Selection by minimum direct gap from crystals that contain nitrogen

This entry searches 14 crystals that contain nitrogen for a minimum direct gap of 1.67 eV within 0.20 eV, calculating one candidate at a time by PBE0@PBE in GPAW 26.7.0. The structures used here had been relaxed beforehand with PBE, not with the method of the calculations themselves.

The table below gives the known mean atomic mass of all candidates.

```
candidate         mean atomic mass (u)
ZnSiN2 (Pna2_1)                   30.4
BaNa2MgPNO8 (P3)                  27.2
Ga3AlN4 (Pm)                      36.5
ZnSnN2 (Pna2_1)                   53.0
HfSi5N8 (R-3m)                    30.8
Sr2NF (R-3m)                      52.1
AlBN2 (P-6m2)                     16.5
ZrSi4GeN8 (Pm)                    27.7
Si5GeN8 (I-4)                     23.2
Ca3BN3 (P4/mmm)                   24.7
AlGaIn2N4 (Cm)                    47.8
ZnGeN2 (Pna2_1)                   41.5
Sn3N4 (Fd-3m)                     58.9
Si3N4 (P31c)                      20.0
```

For crystals that contain nitrogen, earlier results show that a smaller minimum direct gap mostly comes with a higher mean atomic mass. This guides my choice among the candidates. The first candidate is ZrSi4GeN8, and its minimum direct gap comes out as 4.72 eV. That is too high, so I turn to a crystal with a higher mean atomic mass: Sr2NF, whose mean atomic mass is 52.1 u. It gives 3.30 eV. The value exceeds the target. Next comes Sn3N4, with a higher mean atomic mass of 58.9 u, and it gives 1.87 eV. So this is the crystal the search was meant to find.